At which pressure does the volume per atom of TaN (P-6m2) reach 10.88 Å³, within 0.01 Å³? Calculations with PBE in the unnamed plane-wave code answer this. Only the values -2, -1, 0, 1.8, 4.2, 9, 18, 30, 45 and 60 GPa can be sampled in the calculations.

The first run, at 0 GPa, gives 10.92 Å³. The value is too high at this point. We moved to 9 GPa, since pressure lowers the volume per atom. The new value is 10.65 Å³. A linear estimate from the last two runs puts the target near 1.3 GPa. The closest setting is 1.8 GPa. It gives 10.86 Å³. No setting meets the target. The settings 0 GPa and 1.8 GPa are neighbours, and the target of 10.88 Å³ lies between their results. Neither result is within the tolerance. The closest is 1.8 GPa, with 10.86 Å³. A straight line between the two results reaches the target at about 1.2 GPa.

The following table gives all runs above, in the sequence in which they were made.

| pressure (GPa) | volume per atom (Å³) |
|---|---|
| 0 | 10.92 |
| 9 | 10.65 |
| 1.8 | 10.86 |